The target is a mean nearest-neighbour distance of 2.60 Å for Zn12WMo (R-3m), with an accepted deviation of 0.01 Å. The required biaxial strain in the (0001) plane is found from a series of MACE-MPA-0 calculations in MACE. No setting other than -4.5, -3, -1.5 and 0 % can be used in a run.

At 0 %, a value of 2.72 Å is obtained in the first run.

So far the result is too high. It is known that stretching a crystal usually moves its atoms apart. The search is therefore moved to −3 %, and 2.64 Å is obtained.

A straight line through the last two runs reaches the target at about −4.5 %. The nearest available setting, −4.5 %, is used next and gives 2.60 Å.

With this result inside the tolerance, the search is complete after three runs.